Using PBE in Quantum ESPRESSO 7.5, we calculate the film height of ZnCl2 (single layer) at several settings of the biaxial strain in its plane, looking for the one that gives 2.689 Å within 0.006 Å. Runs are available at -2, -1, 0, +1 and +2 % and at no other settings.

Starting at -2 %, the calculation returns 2.802 Å. The value from the first run, made at the end of the range, is too high. The remaining settings all lie on one side, so -1 % comes next. It yields 2.773 Å. Drawing a straight line through the last two results, we expect the target near +1.9 %. We run at +2 %, the closest setting we can use, and get 2.689 Å. That result is close enough to 2.689 Å, and we can stop.